Question: which of 13 films with (11-20) faces has a surface energy of 2.2 J/m², within 0.1 J/m²? The surface energy is calculated for one candidate at a time with PET-OMAD-S in UPET 0.3.1.

Earlier calculations give the following mean nearest-neighbour distance for the candidates.

```
candidate       crystal structure    film  mean nearest-neighbour distance (Å)
PbSnS2(11-20)                R-3m   8.4 Å                                2.654
Hg2SeS(11-20)                P3m1   8.5 Å                                2.509
CdSiCS(11-20)                P3m1   6.7 Å                                2.013
HfTiN2(11-20)               P-6m2   9.2 Å                                2.073
AlGaAsP(11-20)               P3m1   9.8 Å                                2.371
GaInAs2(11-20)                R3m   4.2 Å                                2.484
LiCoO2(11-20)              P6_3mc   7.1 Å                                1.862
CdGeAsP(11-20)                R3m   8.2 Å                                2.363
LiTaO3(11-20)                 R3c  10.3 Å                                1.895
BaSn5(11-20)               P6/mmm   5.3 Å                                3.105
WMoN2(11-20)                 P3m1   7.3 Å                                1.966
TaWN2(11-20)                 P3m1   6.1 Å                                1.979
KLuS2(11-20)                 R-3m   6.0 Å                                2.711
```

For films with (11-20) faces, mean nearest-neighbour distance and surface energy have mostly moved in opposite directions in earlier results: a larger mean nearest-neighbour distance, a lower surface energy. Candidates are picked accordingly. Run 1: TaWN2(11-20). Result 1.4 J/m². Being below the target, this result points to a crystal with a smaller mean nearest-neighbour distance. LiCoO2(11-20), whose mean nearest-neighbour distance is 1.862 Å, gives 2.2 J/m². Search complete after two runs: LiCoO2(11-20), with 2.2 J/m².